# Band gap of GaIn3S4 (single layer) as a function of biaxial strain in its plane

We seek the biaxial strain in its plane that brings the band gap of GaIn3S4 (single layer) to 2.05 eV, within 0.02 eV, using PBE calculations in VASP. The crystal structures were relaxed beforehand with PBEsol. Runs can be made only at -1, -0.5, 0, +0.5 and +1 %.

At +0.5 %, the first run gives 1.91 eV. Below the target, with no direction known from a single run. Run 2, at 0 %: 1.99 eV. The last two runs, joined by a straight line, put the target near -0.37 %. Run at -0.5 %, the closest available: 2.06 eV. The result lies within the tolerance around the target 2.05 eV. The search stops after three runs.

Each run described above appears below, listed in the order it was made.

| strain (%) | band gap (eV) |
|---|---|
| 0.5 | 1.91 |
| 0 | 1.99 |
| -0.5 | 2.06 |